Selecting a crystal from platinum-doped crystals that contain oxygen by its change in volume per atom

A change in volume per atom of 1.17 %, within 0.07 %, is the target. The 9 candidates are platinum-doped crystals that contain oxygen, and each is calculated individually with r2SCAN in VASP.

Earlier calculations provide the distance to the site's neighbours of the candidates. The following table summarises them.

```
candidate  crystal structure                      defect  mean distance to neighbours (Å)
ZrO2                  P2_1/c  Pt-doped, cell of 24 atoms                           2.1727
WO3                   P4/nmm  Pt-doped, cell of 32 atoms                           1.9135
TiO2                I4_1/amd  Pt-doped, cell of 30 atoms                           1.9976
LiNbO3                   R3c  Pt-doped, cell of 40 atoms                           1.9892
RhBO3                   R-3c  Pt-doped, cell of 40 atoms                           2.0796
AlCuO2              P6_3/mmc  Pt-doped, cell of 32 atoms                           1.9978
Na2SO4                  Fddd  Pt-doped, cell of 28 atoms                           2.5373
IrO2                  rutile  Pt-doped, cell of 24 atoms                           2.0052
CuBiSeO               P4/nmm  Pt-doped, cell of 32 atoms                           2.8350
```

Earlier results for platinum-doped crystals that contain oxygen point to a relation between distance to the site's neighbours and change in volume per atom. A larger distance to the site's neighbours mostly comes with a larger change in volume per atom. The search is guided by this relation.

The search starts with Pt-doped LiNbO3, which gives −0.88 %. A result that is too low calls for a larger distance to the site's neighbours. The candidate Pt-doped Na2SO4 has 2.5373 Å. It yields 1.02 %. Being below the target, this calls for a candidate with a larger distance to the site's neighbours. Pt-doped CuBiSeO, at 2.8350 Å, gives 2.73 %. The search closes here without a result. The rule that guided it, applied to the values obtained, calls for a distance to the site's neighbours from 2.5373 Å to 2.8350 Å. No untried candidate lies in that range. Of the crystals computed, Pt-doped Na2SO4 came closest, with 1.02 %.